Here we're looking for the pressure that gives GaSbTe2Se (R3m) a lattice parameter a of 3.99 Å, within 0.01 Å. The calculations are done with vdW-DF-C09 in SIESTA 5.4.2. We can only run it at 0, 1, 2 and 4 GPa, so those are the settings to pick from.

Starting at 0 GPa, we get 4.08 Å. The value so far is too high, and we know that pressure usually shortens the lattice parameters. That points us to 1 GPa, which gives 4.06 Å. If you draw a straight line through the last two points, it reaches the target near 4.5 GPa. So we go to 4 GPa, the closest available, and get 3.99 Å. This result meets the target within the tolerance, and with three runs made, we're finished.

For reference, this is the full list of runs, kept in the order we ran them.

```
pressure (GPa)  a (Å)
0                4.08
1                4.06
4                3.99
```